A worked example: biaxial strain in the (0001) plane and the density of states near the Fermi level of HfMoCN (P3m1)

The task is to find the biaxial strain in the (0001) plane at which HfMoCN (P3m1) has a density of states near the Fermi level of 0.637 states/eV per atom. A result within 0.009 states/eV per atom counts. We use PBEsol in GPAW 26.7.0. Keep in mind that we cannot pick any setting we like. Runs exist for -3.6, -2.4, -1.2 and 0 % and nothing else.

First try: 0 %. This gives 0.748 states/eV per atom. The first run sat at the edge of the available settings. Its result was too high, so every remaining candidate lies on one side. We try −1.2 % and get 0.701 states/eV per atom. A linear estimate from the last two runs puts the target near −2.8 %. We take the closest setting we have, −2.4 %. The result is 0.640 states/eV per atom. This is within the tolerance, and the search ends. In total we made three runs.